Using PBE in VASP, we calculate the volume per atom of one candidate after another from 11 crystals of space group Cmcm until one comes within 0.7 Å³ of 16.8 Å³. As a guide, the table below shows the mean atomic mass of each candidate, known beforehand.

```
candidate  mean atomic mass (u)
BaAs                     106.13
NaH2                       8.34
CaC                       26.04
PdSn2Se5                  92.34
Be                         9.01
Ho2O                     115.29
Nb2WSe5                   95.56
SiBi2Te5                 135.51
LaAl3Ag                   65.55
HfGe2                    107.92
BiS                      120.52
```

For crystals of space group Cmcm, previous results indicate that the volume per atom is mostly larger where the mean atomic mass is higher. The search makes use of this when choosing the next crystal.

The search begins with LaAl3Ag, for which the calculation gives 21.2 Å³. As the result lies above the target, the next choice is Be, with a lower mean atomic mass of 9.01 u. It gives 7.9 Å³. That is too low, so the next candidate is a crystal with a higher mean atomic mass: CaC, whose mean atomic mass is 26.04 u. It gives 16.4 Å³. That matches the target, 16.8 Å³, and the search ends here.